**Films with (11-20) faces: selection by ionisation energy**

Calculations with LAK in VASP, made for one candidate at a time, are used to identify which of 12 films with (11-20) faces has an ionisation energy of 4.247 eV, within 0.100 eV. For the relaxation of the structures, which was done first, PBE was used. Earlier calculations give the band gap of each candidate, as listed below.

| candidate | crystal structure | film | band gap (eV) |
|---|---|---|---|
| B2PN(11-20) | R3m | 5.8 Å | 1.567 |
| Al2AsP(11-20) | P3m1 | 11.9 Å | 2.212 |
| K4ZnP2(11-20) | R-3m | 14.1 Å | 0.716 |
| CaGaGeH(11-20) | P3m1 | 6.2 Å | 0.570 |
| Si(11-20) | R-3 | 11.8 Å, H-capped | 1.080 |
| Na3BrCl2(11-20) | P-6m2 | 8.0 Å | 4.887 |
| RbAsF6(11-20) | R-3 | 11.7 Å | 5.878 |
| Ga3SbAs2(11-20) | P3m1 | 8.4 Å | 1.241 |
| GaInSbAs(11-20) | P3m1 | 8.7 Å | 1.361 |
| Al2SbAs(11-20) | R3m | 12.7 Å | 1.179 |
| CsRbICl(11-20) | R3m | 10.2 Å | 3.946 |
| Al2BiAs(11-20) | P3m1 | 8.6 Å | 1.315 |

Guided by earlier results for films with (11-20) faces, in which a larger band gap mostly came with a higher ionisation energy, the search picks its candidates accordingly.

Calculation begins with Ga3SbAs2(11-20), which gives 5.032 eV.

A smaller band gap is needed after this high result, and CaGaGeH(11-20), at 0.570 eV, is calculated next, giving 4.248 eV.

That crystal meets the target of 4.247 eV, and the search stops here.